To determine which of 13 crystals that contain tellurium has a band gap of 1.6 eV (tolerance 0.1 eV), successive r2SCAN+rVV10 calculations were performed in VASP, one candidate at a time. The crystal structures used in these calculations had previously been relaxed with HSE06.

The candidates and their known mean atomic masses are listed in the table below.

```
candidate      structure  mean atomic mass (u)
GaAgTe2            I-42d                108.20
MgCd2Te3              Pm                105.32
Be4CdTe5           I-4m2                 78.65
CuAgHgSiTe4          I-4                113.81
MgCd5Te6              Pm                112.66
CaAl2Te4           P-42m                 86.35
Ag2HgSiTe3O           Cm                105.40
AlGaTeS2            Pmm2                 57.69
CdCuAgSiTe4          I-4                102.79
Al2HgTe4           P-42m                109.28
MgTe                 R3m                 75.95
CdTe                 R3m                120.00
Ag2HgSiTe2SeO         Cm                 99.32
```

Among crystals that contain tellurium, earlier results show that a higher mean atomic mass generally goes with a smaller band gap. This trend guided the choice of candidates.

For the first candidate, AlGaTeS2, the calculation gave 2.6 eV. Since the value was too high, Be4CdTe5 was calculated next, its mean atomic mass of 78.65 u being higher. The result was 2.1 eV. Joining the last two results by a straight line gives a mean atomic mass of approximately 99.61 u for the target. The candidate nearest to this, Ag2HgSiTe2SeO (99.32 u), returned 0.6 eV. A straight line through the last two results places the target at a mean atomic mass of about 85.54 u. Of the remaining candidates, CaAl2Te4 (86.35 u) comes closest, and it gave 1.6 eV. This crystal thus satisfies the target of 1.6 eV and concludes the search.